## Picking a candidate from copper-doped crystals with a given substitution energy

The question is which of 11 copper-doped crystals has a substitution energy of 1.77 eV, within 0.10 eV. The substitution energy is calculated with HSE06 in the unnamed plane-wave code, one candidate at a time. Here are the distances to the site's neighbours of the candidates, taken from calculations done before:

```
candidate,crystal structure,defect,mean distance to neighbours (Å)
Pt5Rh,P4/mmm,"Cu-doped, cell of 54 atoms",2.7082
CdTe,wurtzite,"Cu-doped, cell of 36 atoms",2.6271
Ge3N4,P6_3/m,"Cu-doped, cell of 42 atoms",1.8905
In2Ag,I4/mcm,"Cu-doped, cell of 24 atoms",2.8765
Nb3Au2,I4/mmm,"Cu-doped, cell of 25 atoms",2.9876
Ag,P6_3/mmc,"Cu-doped, cell of 36 atoms",2.8850
BeCdGe2P4,I-4,"Cu-doped, cell of 40 atoms",2.2841
AlCo,CsCl type,"Cu-doped, cell of 32 atoms",2.4704
MoN,P6_3mc,"Cu-doped, cell of 32 atoms",2.2090
Ba3Al3Ga2,P6_3/mmc,"Cu-doped, cell of 32 atoms",2.5095
In3Au4Sn3,P3m1,"Cu-doped, cell of 30 atoms",2.7609
```

Among copper-doped crystals, a larger distance to the site's neighbours has mostly gone together with a lower substitution energy in earlier results, and we can use that to pick candidates.

The calculation for Cu-doped Ag, the first candidate, gives 0.29 eV. To bring the value up, the next candidate needs a smaller distance to the site's neighbours. That is Cu-doped CdTe, with 2.6271 Å, which gives 1.70 eV. So this crystal is the one, found after two runs.